### Screening of crystals of space group I4/mmm for mean nearest-neighbour distance

For 11 crystals of space group I4/mmm, the question is which one reaches a mean nearest-neighbour distance of 2.807 Å within 0.040 Å. One candidate after another is calculated with rev-vdW-DF2, using Quantum ESPRESSO.

Each candidate's mean atomic mass, known beforehand, is given in the following table.

| candidate | mean atomic mass (u) |
|---|---|
| LiI | 66.92 |
| InSe | 96.90 |
| Br | 79.90 |
| LiCl | 21.20 |
| LaC2 | 54.31 |
| LiBr | 43.42 |
| LiF | 12.97 |
| PbSe | 143.09 |
| HgBr | 140.25 |
| Ge3PbSe4 | 92.62 |
| Cd | 112.41 |

Earlier results for crystals of space group I4/mmm show that those with a higher mean atomic mass mostly have a larger mean nearest-neighbour distance, and this guides the choice.

1. The search starts with Br, whose mean nearest-neighbour distance is found to be 2.862 Å.
2. Since the result exceeds the target, the next candidate is LiI, with a lower mean atomic mass of 66.92 u. Its result is 2.826 Å.

The result matches the target of 2.807 Å within the tolerance, so this is the crystal that was looked for.